Search over biaxial strain in the (001) plane for a set Fermi velocity of NiIrSi2 (Pmm2)

NiIrSi2 (Pmm2): which biaxial strain in the (001) plane gives a Fermi velocity of 5.530 ×10⁵ m/s, to within 0.009 ×10⁵ m/s? Calculations with optB88-vdW in CP2K 2026.2 should answer this. All crystal structures had first been relaxed with PBEsol. Only -1, 0, +1 and +2 % can be run, and nothing else is available.

At 0 % the result is 5.491 ×10⁵ m/s. That is below the target. With only one point the direction is unclear, so a second run at +1 %, giving 5.430 ×10⁵ m/s. The last two runs, joined by a straight line, meet the target at roughly -0.6 %. Using -1 %, the nearest available, gives 5.525 ×10⁵ m/s. Inside the tolerance, so search finished. Total: three runs.